This section describes a search for the biaxial strain in the (001) plane that brings the minimum direct gap of GaB2N3 (Imm2) to 3.098 eV, within a tolerance of 0.006 eV. All runs used LDA in ABINIT. Before these calculations, the structures were relaxed with a different method, PBEsol. The setting can take only the values -1.6, -0.8, 0, +0.8 and +1.6 %, and no other values were available for the calculations.

Starting at 0 %, we obtain 3.155 eV. This is too high, and a single run does not show in which direction to move, so a second run was made at +0.8 %. It gives 3.124 eV. Fitting a straight line to the last two points gives an estimate of about +1.47 %. The next run is at the nearest available setting, +1.6 %, and gives 3.096 eV. This is within the tolerance of the target, and the search ends here.